# The mean nearest-neighbour distance of Bi2Te3 (single layer) as a function of the biaxial strain in its plane

The question is at which biaxial strain in its plane the mean nearest-neighbour distance of Bi2Te3 (single layer) reaches 3.108 Å, within 0.001 Å. Calculations with SCAN in GPAW provide the answer. Only the settings -1, 0, +1 and +2 % can be examined, as the runs are restricted to these values.

The value obtained at +1 %, the starting point, is 3.099 Å.

Because stretching a crystal usually moves its atoms apart, a result that is too low points to the side of the range where +2 % lies, and the run at that setting gave 3.108 Å.

This lies within the tolerance, and the search ended there.